# A search of point defects in crystals that contain indium for a target change in volume per atom

In this example we ask which of 14 point defects in crystals that contain indium has a change in volume per atom of 0.93 %, within 0.07 %. The change in volume per atom is calculated for one candidate at a time, using GFN1-xTB in tblite 0.8.0.

For each candidate, the distance to the site's neighbours is known from earlier calculations and is shown below.

\begin{tabular}{lrrr}
\hline
candidate & crystal structure & defect & mean distance to neighbours (Å) \\
\hline
Al2In2AsP3 & Pm & Se-doped, cell of 32 atoms & 2.64 \\
AlInAsP & P3m1 & Te-doped, cell of 36 atoms & 2.79 \\
In6SbAs2P3 & P31m & S-doped, cell of 36 atoms & 2.61 \\
In3AsP2 & Pmm2 & Se-doped, cell of 24 atoms & 2.69 \\
Al4InAs2P3 & R3m & Se-doped, cell of 30 atoms & 2.52 \\
In4AsP3 & Amm2 & S-doped, cell of 32 atoms & 2.61 \\
GaIn5P6 & P3m1 & 6.67\% Sn & 2.52 \\
Ga3InP4 & R3m & Si-doped, +3\% biaxial strain in the (0001) plane, cell of 32 atoms & 2.29 \\
AlGa3In2P6 & Cm & 25\% Cd & 2.64 \\
AlGa2InAs4 & R3m & Sb-doped, cell of 32 atoms & 2.62 \\
GaInP2 & P3m1 & Pb-doped, cell of 36 atoms & 2.64 \\
In4As3P & Pmm2 & 16.7\% S, +3.6\% biaxial strain in the (001) plane & 2.63 \\
Ga2InP3 & Cm & 25\% Mg, −3.6\% biaxial strain in the (11-20) plane & 2.40 \\
GaIn4AsP4 & R3m & Se-doped, cell of 30 atoms & 2.67 \\
\hline
\end{tabular}

It helps to know a trend seen in earlier results for point defects in crystals that contain indium: a larger distance to the site's neighbours usually comes with a larger change in volume per atom. We rely on this trend when picking candidates.

1. A first calculation is made for Ga2InP3 with 25% Mg. The result is −0.50 %.
2. We are below the target, so we look for a larger distance to the site's neighbours. The choice falls on Se-doped Al2In2AsP3, with 2.64 Å, which gives 0.96 %.

This is the crystal we were looking for, and the search ends here after two runs.